The task is to find the biaxial strain in the (001) plane at which MgGeO3 (C2/m) has a volume per atom of 11.009 Å³, within 0.040 Å³. I use MACE-MPA-0 calculations in MACE for it. Keep in mind that the setup allows -2, -1, 0, +1 and +2 % and nothing else.

At 0 %, the first run comes out at 11.334 Å³.

The value so far is too high. Since stretching a crystal usually gives it more volume, I move to −2 %, which gives 10.985 Å³. That is within the tolerance, and the search stops here.